A screen of crystals that contain aluminium by band gap

Among 11 crystals that contain aluminium, the search looks for one with a band gap of 2.50 eV (within 0.10 eV). Each candidate is calculated separately with PBE+D4 in CP2K. The crystal structures had been relaxed with PBEsol before these calculations were made. The table below lists the mean atomic mass of each candidate, which was known before the search began.

| candidate | structure | mean atomic mass (u) |
|---|---|---|
| GaAlN2 | R3m | 31.18 |
| Al3InAs3P | Pm | 56.44 |
| AlGa2N3 | P6_3mc | 34.74 |
| AlGaIn3N5 | Cm | 51.12 |
| AlGa2As2N | I-4m2 | 55.05 |
| Al5Ga2InSb2As6 | Pm | 67.64 |
| Al2Cu | antifluorite | 39.17 |
| LaLuAl2O6 | I-42m | 46.38 |
| GaAlN2 | P3m1 | 31.18 |
| ZnAlGaO4 | Imma | 32.30 |
| Al4Ga4SbAs7 | Pm | 64.56 |

Within crystals that contain aluminium, previous results show an opposite trend between the two properties: as the mean atomic mass increases, the band gap mostly decreases. The next candidate is chosen with this in mind.

First, Al4Ga4SbAs7 is calculated. Its band gap is 0.42 eV.

To bring the result up, the search picks a crystal with a lower mean atomic mass: Al2Cu (39.17 u). It gives 0.00 eV.

Al2Cu did not follow the rule of thumb: its result lies further from the target. The mean atomic mass is therefore not all that matters. The search goes on. To bring the result up, the search picks a crystal with a lower mean atomic mass: GaAlN2 (R3m) (31.18 u). It gives 2.74 eV.

A linear estimate from the last two results places the target near a mean atomic mass of 31.88 u. The closest remaining candidate is ZnAlGaO4, at 32.30 u. It gives 3.21 eV.

The result for ZnAlGaO4 moved away from the target, against the rule of thumb. So the mean atomic mass is not all that counts, and the search continues. To bring the result down, the search picks a crystal with a higher mean atomic mass: AlGa2N3 (34.74 u). It gives 2.51 eV.

With this result the search is complete. It took five runs in total.